Among 13 crystals of four elements, which one reaches a shear modulus of 48.9 GPa, to within 5.0 GPa? Candidates are calculated one by one with PET-MAD-S 1.6 in UPET. Below, the candidates are listed with their volume per atom, taken from earlier calculations.

| candidate | structure | volume per atom (Å³) |
|---|---|---|
| Zn2Be2SeS3 | P3m1 | 17.723 |
| Ge8Te4Se3S | C2/m | 24.216 |
| Y2Sc5GaN8 | P4/mmm | 12.043 |
| Zr3HfCN3 | Amm2 | 12.253 |
| BeCdGe2As4 | I-4 | 22.516 |
| MgHg4Te3Se2 | I-4m2 | 32.372 |
| Al7Ga2As6P3 | Cm | 22.061 |
| ZrTi2NbSi8 | Amm2 | 14.909 |
| NaPdPtSb | P3m1 | 20.589 |
| Hf3Mo3CN5 | P2/m | 10.982 |
| NaLiV2O4 | P-3m1 | 8.773 |
| GaInSbAs | R3m | 28.807 |
| Al5InSbAs5 | Pm | 24.821 |

Earlier results for crystals of four elements show that those with a larger volume per atom mostly have a lower shear modulus. This guides the choice of the next candidate. Starting with NaLiV2O4, the shear modulus is 116.8 GPa. The result is above the target. I turn to a crystal with a larger volume per atom, NaPdPtSb (20.589 Å³), which gives 15.8 GPa. The last two results, on a straight line, call for a volume per atom near 16.717 Å³. Zn2Be2SeS3 comes closest with 17.723 Å³ and gives 43.4 GPa. A linear estimate from the last two results gives a volume per atom of about 17.152 Å³. The closest remaining candidate is ZrTi2NbSi8 (14.909 Å³). Its result is 91.8 GPa. Summary after four runs: the search found no crystal. With 48.9 GPa as the target, the search rule and the results in hand place the wanted volume per atom between 14.909 Å³ and 17.723 Å³, and no remaining candidate has a value there. The closest result was 43.4 GPa, for Zn2Be2SeS3.